**Matching the density to a target across crystals that contain germanium**

Which of 11 crystals that contain germanium has a density of 4.176 g/cm³, within 0.200 g/cm³? The density is calculated with SevenNet-0 in SevenNet, one candidate at a time. The mean atomic mass of each candidate is already known:

```
candidate,structure,mean atomic mass (u)
Si5Ge3Sn2,Cm,60
GeSnO4,Pmmm,43
HfTiGe2O6,I4mm,47
NiRuSiGe,Pm,65
Ni6Si2Ge,P-62m,53
Cd2Ge2I3N3,R3,79
SiGe3,P6_3mc,61
CsKGeH6O6,R3,23
MgTi2GeO6,R3,29
ZrSiGe2O8,P3,33
Si9Ge,R3m,33
```

Among crystals that contain germanium, a higher mean atomic mass has mostly gone with a higher density in earlier results, and the search uses this. First run: SiGe3, giving 4.499 g/cm³. Too high, so next comes a crystal with a lower mean atomic mass: Si5Ge3Sn2, at 60 u. It gives 4.132 g/cm³. It meets the target 4.176 g/cm³, and the search ends with this crystal.